At which strain along [001] under uniaxial stress the density of MoTeSe (Pm) comes to 7.237 g/cm³, within 0.006 g/cm³, is settled here by calculations with rev-vdW-DF2 in VASP. Only the settings 0, +0.5, +1 and +1.5 % were available for the runs.

At +0.5 %, the first run yields 7.256 g/cm³. It is known that stretching a crystal usually lowers its density. With the present value too high, the next run therefore uses +1.5 %, which yields 7.192 g/cm³. According to a linear estimate from the last two runs, the target lies near +0.80 %. The closest available setting, +1 %, gives 7.224 g/cm³. No setting reaches the target. The neighbouring settings +0.5 % and +1 % give results on either side of 7.237 g/cm³, but neither lies within the tolerance. The closer of the two is +1 %, with 7.224 g/cm³. A straight line between the two results reaches the target at about +0.80 %.